The band gap of NbCu3S4 (P-43m) depends on the share of S replaced by Se. We seek the setting that gives 1.370 eV, within 0.010 eV, using calculations with PBE in the unnamed code. Only the settings 0, 25, 50, 75 and 100 % may be used for runs. Intermediate values are not accessible.

Starting at 25 %, we obtain 1.557 eV. The result lies above the target. To learn in which direction to move, we make a second run at 75 % and obtain 1.392 eV. We have moved the right way but have not yet gone far enough. A run at 100 % gives 1.368 eV. This agrees with the target within the tolerance, and the search concludes. For reference, interpolation between the runs gives about 97.9 % as the setting for exactly 1.370 eV.

The following table gathers the runs just described, arranged in the order in which they were performed.

| share replaced (%) | band gap (eV) |
|---|---|
| 25 | 1.557 |
| 75 | 1.392 |
| 100 | 1.368 |